## Matching a required band gap within crystals of space group P-4m2 that contain nitrogen

Which of 11 crystals of space group P-4m2 that contain nitrogen has a band gap of 2.06 eV, to within 0.10 eV? Each candidate is calculated in turn with LDA in FLEUR MaX-R8.1. The geometries come from an earlier relaxation with PBE. For each candidate, the mean atomic mass is known in advance:

| candidate | mean atomic mass (u) |
|---|---|
| Ga4P3N | 48.23 |
| AlBN2 | 16.45 |
| Sb2AsN | 83.11 |
| Cu3Ag3N2 | 67.78 |
| ScAlN2 | 24.99 |
| Al2AsN | 35.72 |
| Ga2AsN | 57.09 |
| In2PN | 68.66 |
| InAlN2 | 42.45 |
| GaAlN2 | 31.18 |
| In2AsN | 79.64 |

Earlier results for crystals of space group P-4m2 that contain nitrogen show that those with a higher mean atomic mass mostly have a smaller band gap, which guides the choice of candidate.

The first calculation, for Cu3Ag3N2, gives a band gap of 0.55 eV. As the result is too low, the search moves to a lower mean atomic mass, choosing Al2AsN (35.72 u). This gives 0.00 eV. The result for Al2AsN moved away from the target, against the rule of thumb, so the mean atomic mass is not all that counts. As the result is too low, the search moves to a lower mean atomic mass, choosing ScAlN2 (24.99 u). This gives 2.05 eV. With this result the crystal sought has been found, and the search ends.